## Screening sheets that contain selenium for a given value of electron affinity

One candidate at a time, PBEsol calculations in GPAW give the electron affinity of 14 sheets that contain selenium, with the aim of reaching 4.3 eV within 0.1 eV. Earlier calculations provide the band gap for every candidate, as listed in the table.

```
candidate,band gap (eV)
Ge4Se3S,0.9
Zr2Hf2TeSe3S4,0.0
Bi4Sb2Se9,0.6
ZrHfSnSeS5,0.7
Bi2Sb4Se9,0.5
Ga2In4TeSe5,1.1
TaHgSeS2,1.6
SrSbSe3,1.3
Ga3Tl3Se4S2,1.2
Bi6Sb2Se11S,0.7
W3MoSe8,1.6
Zr8TeSe3S12,0.4
In3Se2S,1.8
ZrHf3Se7S,0.4
```

Since earlier results for sheets that contain selenium show that those with a larger band gap mostly have a smaller electron affinity, the band gap of each candidate offered a guide to where its electron affinity would lie. Starting with ZrHfSnSeS5, the calculation gives 5.5 eV. With the value too high, a candidate with a larger band gap follows. In3Se2S, whose band gap is 1.8 eV, gives 4.4 eV. The crystal therefore meets the condition, and no further candidates need to be checked.